We want to find, among 13 crystals of space group Cm, one whose minimum direct gap is 0.4 eV to within 0.1 eV. Each candidate is calculated in turn with PBEsol in FLEUR MaX-R8.1. These calculations start from structures that had already been relaxed with PBE.

For guidance, the table below gives the known mean atomic mass of each candidate.

```
candidate,mean atomic mass (u)
SnPb4Te2Se3,144.0
Y5GaN6,49.9
Y2GaInN4,52.3
Hf2Pt2SeS7,87.5
AlIn3O6,46.7
YScGa4N6,41.4
Y2ScInN4,49.2
ScGa5N6,39.8
Al5GaN6,24.1
AlGaInP3,50.7
Pt2Sn2SeS7,77.6
MgSn5O6,59.5
AlGa3O6,33.2
```

Earlier results for crystals of space group Cm show that those with a higher mean atomic mass mostly have a smaller minimum direct gap, and this guides which candidate to try next.

A first calculation for AlIn3O6 gives a minimum direct gap of 0.9 eV.

That is too high, so a crystal with a higher mean atomic mass is next: MgSn5O6, whose mean atomic mass is 59.5 u. It gives 1.6 eV.

With MgSn5O6 the value moved the wrong way, so factors other than the mean atomic mass must play a part. The search goes on. Because the result is too high, we choose Hf2Pt2SeS7 next, whose mean atomic mass of 87.5 u is higher. Its value is 0.8 eV.

Because the result is too high, we choose SnPb4Te2Se3 next, whose mean atomic mass of 144.0 u is higher. Its value is 0.3 eV.

This is the crystal we were looking for, so the search ends here, after four runs.